The question is at what share of Pb replaced by Mg the mean nearest-neighbour distance of PbSe (rock salt) equals 2.81 Å, give or take 0.02 Å. Each run is an LDA calculation in GPAW. The available settings are 0, 25, 50, 75 and 100 %, and no others.

We start at 50 % and get 2.89 Å.

That is too high. One run alone does not tell which way to go, so the next is at 0 %. It gives 3.02 Å.

The linear estimate from the last two runs is about 81 %. The closest available setting is 75 %, and it gives 2.81 Å.

This meets the target, and we stop.